A search over pressure for the wanted lattice parameter c of Pd2Ge (P6_3/mmc)

Take Pd2Ge (P6_3/mmc). We change its pressure until the lattice parameter c is 5.415 Å, within 0.009 Å. The calculations are PET-OMAD-S, done in UPET. There are runs at 0, 3, 6 and 12 GPa. Those are the only settings we can use.

Start with 0 GPa. The value comes out at 5.595 Å. The value came out too high. What we know is that pressure usually shortens the lattice parameters. So 3 GPa is the sensible next step. It gives 5.542 Å. Draw a straight line through the last two runs. It hits the target at about 10.2 GPa. The nearest setting we can use is 12 GPa, and it gives 5.413 Å. This is close enough to 5.415 Å. We are done, after three runs.